### Choosing pressure to set the lattice parameter b of Nb4CN3 (Pmm2)

At which pressure does the lattice parameter b of Nb4CN3 (Pmm2) reach 5.6885 Å, within 0.0030 Å? I answer this with PBE calculations in VASP 6.6.1. Available settings: 0, 3, 6, 9 and 12 GPa. Calculations at other settings are not possible.

Starting at 0 GPa, I get 5.7390 Å. So far the result is too high. Because pressure usually shortens the lattice parameters, the next run used 6 GPa. It gives 5.7085 Å. Drawing a straight line through the last two results puts the target near 9.9 GPa. At 9 GPa, the nearest setting, I obtain 5.6941 Å. Right direction, but too short a step. I continue to 12 GPa and get 5.6803 Å. I stop here without a hit. The target, 5.6885 Å, falls between the results for the adjacent settings 9 GPa and 12 GPa, and neither result is close enough. I record 9 GPa as the closest, with 5.6941 Å, and a linear estimate of about 10.2 GPa for the point where 5.6885 Å would be reached.

I summarise all of these runs in the following table, in the order made.

```
pressure (GPa)   b (Å)
0               5.7390
6               5.7085
9               5.6941
12              5.6803
```